The aim of this search is to find the strain along [110] under uniaxial stress at which the volume per atom of Mg2ZnCdO4 (P4mm) reaches 10.985 Å³, within 0.005 Å³. The question is answered with PW91 calculations in SIESTA 5.4.2. Runs can be carried out only at -0.8, 0, +0.8 and +1.6 %, so the answer has to be found among these settings.

At 0 %, the first run gives a value of 11.014 Å³. Stretching a crystal usually gives it more volume, as is known from physics. With the current value too high, this fixes the side on which the next setting lies, and -0.8 % was therefore run. Its result was 10.983 Å³. This result lies close enough to the target, so no further runs are needed. An interpolation between the calculated points suggests that the value of 10.985 Å³ itself corresponds to about -0.748 %.